At which biaxial strain in the (0001) plane does the in-plane stress of ZrSe2 (R-3m) reach −0.910 GPa, within 0.200 GPa? Calculations with optB88-vdW in VASP answer this. Runs can be made at -1.5, -0.75, +0.75 and +1.5 % only.

At +1.5 %, the first result is 1.750 GPa.

The result so far was too high. Since more stretching needs more tensile stress, the next run used −0.75 %. It gave −0.952 GPa. This is within the tolerance, and the search ended.